We search 11 crystals of space group I-42d for one with a band gap of 0.4 eV, within 0.1 eV, and calculate each candidate in turn with SCAN in VASP. We take the structures from an earlier relaxation with PBEsol. The known mean atomic mass of every candidate appears in the following table.

| candidate | mean atomic mass (u) |
|---|---|
| InCuSe2 | 84.08 |
| ScInN2 | 46.95 |
| GaCuSe2 | 72.80 |
| In2AsP | 83.88 |
| NaPN2 | 20.49 |
| In2AsN | 79.64 |
| In2SbAs | 106.58 |
| La2PbS4 | 87.61 |
| La4Sn2Pb | 142.89 |
| CuPN2 | 30.63 |
| GaCuS2 | 49.35 |

For crystals of space group I-42d, earlier results link a higher mean atomic mass to a smaller band gap in most cases, and we pick candidates accordingly.

First comes ScInN2, with a result of 2.2 eV.

Too high, so we pick InCuSe2, with a higher mean atomic mass of 84.08 u, and get 0.0 eV.

Fitting a straight line to the last two results gives about 77.33 u for the mean atomic mass. The closest candidate left is In2AsN (79.64 u), which yields 0.0 eV.

Too low, so we pick GaCuSe2, with a lower mean atomic mass of 72.80 u, and get 0.4 eV.

So this crystal is the one we look for, found after four runs.